We want to find, among 11 crystals that contain sulfur, one whose formation energy is -0.6095 eV/atom to within 0.0300 eV/atom. Each candidate is calculated in turn with PBE in the unnamed plane-wave code. The following table gives the known mean atomic mass for every candidate.

| candidate | structure | mean atomic mass (u) |
|---|---|---|
| Ge4Se7S | C2 | 73 |
| Al3Ga2InTe4S4 | Pm | 70 |
| Hg5PbS6 | Pm | 117 |
| KYS2 | R-3m | 48 |
| Pb4TeSeSO | P2/m | 135 |
| SnS2 | Pbcn | 61 |
| ZnHg3Se3S | R3m | 117 |
| CoMo2S4 | C2/m | 54 |
| Zn4Cd2TeSe2S3 | Cm | 72 |
| ZrHf2SnS8 | R3m | 69 |
| Mg2ZnGeS4 | P4mm | 39 |

The choice is guided by a trend seen in earlier results for crystals that contain sulfur: a higher mean atomic mass mostly comes with a higher formation energy.

We begin with ZnHg3Se3S, which gives -0.3180 eV/atom.

This is too high, so we turn to a crystal with a lower mean atomic mass: Ge4Se7S, with 73 u. It gives -0.2645 eV/atom.

Contrary to the rule of thumb, Ge4Se7S takes us further from the target. The mean atomic mass alone does not decide the outcome. Since the result is too high, we move to KYS2, whose mean atomic mass of 48 u is lower. Its result is -1.9202 eV/atom.

A straight line through the last two results puts the target at a mean atomic mass of about 68 u. Of the remaining candidates, ZrHf2SnS8 comes nearest with 69 u, and it gives -0.9721 eV/atom.

Following a straight line through the previous two results leads to a mean atomic mass of about 77 u, so the next candidate is Zn4Cd2TeSe2S3, at 72 u. It gives -0.6304 eV/atom.

For Zn4Cd2TeSe2S3 we obtain -0.6304 eV/atom, which meets the target. The search needed five runs.